CaC2 (I4/mmm): setting electronic permittivity by biaxial strain in the (110) plane

This search looks for the biaxial strain in the (110) plane at which the electronic permittivity of CaC2 (I4/mmm) comes to 4.465, to within 0.010. PBEsol calculations, run in VASP. Only -3.6, -2.4, -1.2 and 0 % are open for calculation.

At -1.2 % the result is 4.264. Below target. One run does not show which way to go, so 0 % is tried next: 4.184. A straight line through the last two runs reaches the target near -4.2 %. Nearest available setting -3.6 % gives 4.458. This is within tolerance of the target, so the search ends.